**Matching a set effective electron mass within crystals that contain indium**

Among 13 crystals that contain indium, one with an effective electron mass within 0.020 mₑ of 0.564 mₑ is sought. Calculations with PBE in SIESTA are run for one candidate at a time. Before these calculations, the crystal structures had been relaxed with PBEsol. Listed below is the minimum direct gap of the candidates, as found in earlier calculations.

\begin{tabular}{lr}
\hline
candidate & minimum direct gap (eV) \\
\hline
ScGa2InO6 (Cm) & 2.349 \\
GaInCu2O4 (P-3m1) & 1.011 \\
Zn2In2CdO6 (R3m) & 0.335 \\
Sc3InO6 (R-3) & 4.056 \\
AlIn3O6 (Pm) & 0.807 \\
InAlSb2 (F-43m) & 0.671 \\
Y4InN5 (R-3m) & 1.166 \\
Sc4InN5 (C2/m) & 1.356 \\
AlInO3 (R32) & 2.805 \\
ScInO3 (R32) & 3.148 \\
In8SiGeO16 (P-1) & 1.175 \\
InCdSbS4 (I-4) & 1.476 \\
Mg2Al3InO8 (R-3m) & 3.700 \\
\hline
\end{tabular}

For crystals that contain indium, earlier results suggest that the effective electron mass is mostly larger where the minimum direct gap is larger. Candidates are chosen with this in mind.

The search begins with AlIn3O6, which gives 0.164 mₑ. Too low. The search turns to Mg2Al3InO8, whose minimum direct gap of 3.700 eV is larger, and finds 0.352 mₑ. The result falls short of the target. Moving to a larger minimum direct gap, the next candidate is Sc3InO6 (4.056 eV), which gives 0.554 mₑ. The search ends here, since this crystal meets the target of 0.564 mₑ.